## Tuning the volume per atom of Ti3GeO8 (Pm) by strain along [010] under uniaxial stress

Target: a volume per atom of 16.15 Å³ for Ti3GeO8 (Pm), within 0.02 Å³. Setting varied: strain along [010] under uniaxial stress. Method: PET-OMAD-S in UPET. Keep in mind that the calculations are available at -2, -1, 0, +1 and +2 % and at no other settings.

At +1 %, the result is 16.21 Å³.

At this point the result is too high. It is known that stretching a crystal usually gives it more volume. Following that, the next run uses -1 %, and the value there is 16.01 Å³.

A linear estimate from the last two runs puts the target near +0.4 %. We run at 0 %, the closest available setting, and get 16.14 Å³.

This is acceptably close to the target of 16.15 Å³, so the search is complete.

All of the runs discussed so far are summarised below, in the order in which they were performed.

| strain (%) | volume per atom (Å³) |
|---|---|
| 1 | 16.21 |
| -1 | 16.01 |
| 0 | 16.14 |